**Screening crystals of space group R-3 for a specified exciton binding energy**

This entry documents a search among 9 crystals of space group R-3 for an exciton binding energy of 0.93 eV (tolerance 0.08 eV), evaluating candidates individually with HSE06+BSE in VASP. Prior to these calculations, all structures had been relaxed using r2SCAN. Earlier calculations give the following values of energy of the first bright exciton for the candidates.

| candidate | first bright exciton (eV) |
|---|---|
| KAlC2O6 | 5.964 |
| RbAlC2O6 | 5.893 |
| KNbO3 | 4.503 |
| NaNbO3 | 4.564 |
| TiZnF6 | 4.674 |
| CsAlC2O6 | 5.742 |
| LiNbO3 | 4.537 |
| TiZnCl6 | 2.420 |
| ZrZnF6 | 6.521 |

The choice of candidate is guided by earlier results for crystals of space group R-3: where the energy of the first bright exciton is higher, the exciton binding energy is mostly larger as well. For RbAlC2O6, the first crystal calculated, the exciton binding energy is 3.11 eV. As the result exceeds the target, the next candidate should have a lower energy of the first bright exciton. KNbO3, with 4.503 eV, yields 1.34 eV. The value is above the target. Next comes a crystal with a lower energy of the first bright exciton: TiZnCl6, at 2.420 eV. Its result is 0.97 eV. As the result falls within the tolerance, this crystal is the one the search was for.